**Adjusting biaxial strain in the (001) plane to reach a target density in Ni3Cu3Sn2 (Amm2)**

Target: a density of 8.984 g/cm³ for Ni3Cu3Sn2 (Amm2), within 0.020 g/cm³. Setting varied: biaxial strain in the (001) plane. Method: MACE-MPA-0 in MACE. Only the settings 0, +1.2, +2.4 and +3.6 % can be used here, so any value in between has to be judged from these runs.

A first calculation at 0 % returns 9.199 g/cm³. At this point the result is too high. It is known that stretching a crystal usually lowers its density. Following that, the next run uses +2.4 %, and the value there is 8.980 g/cm³. That result is close enough to the target, and the search ends. An interpolation between the runs places an exact 8.984 g/cm³ at about +2.36 %.